At which strain along [110] under uniaxial stress does the volume per atom of Ba2SnO4 (I4/mmm) reach 16.45 Å³, within 0.01 Å³? I answer this with PET-OMAD-S calculations in UPET. Only the settings -1, 0, +1 and +2 % can be calculated here.

The run at 0 % comes first and gives 16.28 Å³.

The value so far is too low. Since stretching a crystal usually gives it more volume, I moved to +2 %, which gave 16.45 Å³.

It meets the target of 16.45 Å³ within the tolerance, so I made no further runs.